## Elastic constant C12 of Zr (hcp) as a function of pressure

This run series determines the pressure at which the elastic constant C12 of Zr (hcp) reaches 79 GPa, within 1 GPa. Each run is a PBEsol calculation in Quantum ESPRESSO. The available settings are limited to 0, 1.5, 3 and 4.5 GPa.

The starting setting is 0 GPa. The calculated value there is 70 GPa. With 1.5 GPa, the second run gives 75 GPa. It is chosen because the first run, made at the end of the range, gave a value that is too low. Only one side of the range was left to search.

The last two results define a straight line. This line meets the target at about 2.7 GPa. The next run uses the nearest setting, 3 GPa, and gives 81 GPa. The results for the neighbouring settings 1.5 GPa and 3 GPa enclose the target of 79 GPa. Both lie outside the tolerance. The workflow reports 3 GPa as the closest, with 81 GPa. A straight line through the two results crosses the target at about 2.5 GPa.